Searching crystals of space group I-4m2 that contain arsenic for a given bulk modulus

Using PET-MAD-S 1.6 calculations in UPET, one crystal at a time, we look among 9 crystals of space group I-4m2 that contain arsenic for a bulk modulus of 44 GPa, within 1 GPa. For each candidate, the formation energy has been calculated before, and we gather these values in the table below.

| candidate | formation energy (eV/atom) |
|---|---|
| In3SbAs2 | −0.315 |
| InB2Sb2As | 0.234 |
| Al3SbAs2 | −0.469 |
| Ga2InBi2As | −0.108 |
| Al5In2As7 | −0.535 |
| Ga3SbAs2 | −0.354 |
| Al3Ga2As4P | −0.565 |
| AlGa2SbAs2 | −0.409 |
| AlIn2SbAs2 | −0.364 |

For crystals of space group I-4m2 that contain arsenic, earlier results indicate that formation energy and bulk modulus mostly run against each other. A higher formation energy tends to mean a smaller value of bulk modulus, and we let this steer the search.

For In3SbAs2, our first candidate, the result is 51 GPa.

This is too high, so we turn to a crystal with a higher formation energy: Ga2InBi2As, whose formation energy is −0.108 eV/atom. It gives 44 GPa.

This crystal is therefore the one we were looking for.